At which pressure does the lattice parameter a of FeNi (P4/mmm) reach 2.4406 Å, within 0.0030 Å? Calculations with SevenNet-0 in SevenNet 0.13.0 answer this. The possible settings are 0, 2, 4 and 8 GPa. Values between them were not calculated.

The first run, at 0 GPa, gives 2.5102 Å. The last result was too high. In general, pressure usually shortens the lattice parameters. This led to 2 GPa as the next setting, with a result of 2.4964 Å.

A straight line through the last two runs reaches the target at about 10.1 GPa. The nearest available setting is 8 GPa. It gives 2.4409 Å. This is within the tolerance, and the search ended.